For 12 films that contain oxygen, the electron affinity is computed candidate by candidate with LDA in SIESTA 5.4.2 until one reaches 6.961 eV within 0.100 eV. The calculations used structures relaxed at the PBE level.

Previously calculated band gaps for all candidates are as follows.

\begin{tabular}{lrrr}
\hline
candidate & crystal structure & film & band gap (eV) \\
\hline
AlGaO3(100) & C2/m & 17.7 Å & 2.9 \\
Li2TaNbO6(010) & Amm2 & 10.0 Å & 2.8 \\
HfGeO4(001) & I4\_1/a & 10.6 Å & 3.4 \\
ScInO3(11-20) & R3c & 10.9 Å & 1.9 \\
Li2AlGaO4(010) & C2/m & 5.8 Å & 3.1 \\
LiTaO3(11-20) & R3c & 10.4 Å & 3.3 \\
YClO(100) & P4/nmm & 7.8 Å & 4.6 \\
GeO2(001) & rutile & 7.3 Å & 0.2 \\
HfWO4(100) & P-1 & 5.0 Å & 0.4 \\
NbNO(001) & P2\_1/c & 7.7 Å & 1.6 \\
ZrTiPb2O6(010) & Amm2 & 8.0 Å & 2.5 \\
Al2O3(0001) & R-3c & 8.7 Å & 4.8 \\
\hline
\end{tabular}

Candidates are ordered using a trend found earlier for films that contain oxygen, in which a larger band gap mostly goes with a smaller electron affinity. Starting with Li2TaNbO6(010), the electron affinity is 4.963 eV. The last value lies below the target. Moving to a smaller band gap, HfWO4(100) (0.4 eV) is calculated, and 3.240 eV is obtained. Contrary to the rule, the result for HfWO4(100) is further from the target. Band gap therefore does not fully control the result. Since the value lies below the target, the search picks GeO2(001), whose band gap of 0.2 eV is smaller. It gives 7.015 eV. As this result lies within tolerance of the target value, this crystal is the one sought.